At which biaxial strain in the (0001) plane does the strain normal to the plane of TaNbCN (P3m1) come to 2.31 %, within 0.30 %? Calculations with PBE in GPAW 26.7.0 are used to answer this. No runs can be made at settings other than -2.4, -1.2, +1.2 and +2.4 %.

A first run at −1.2 % yields 1.21 %. The value so far is too low. Since a crystal that is stretched in a plane usually gets thinner across it, the next setting is −2.4 %, which gives 2.24 %. The result lies close enough to the target of 2.31 %, so no further run is needed.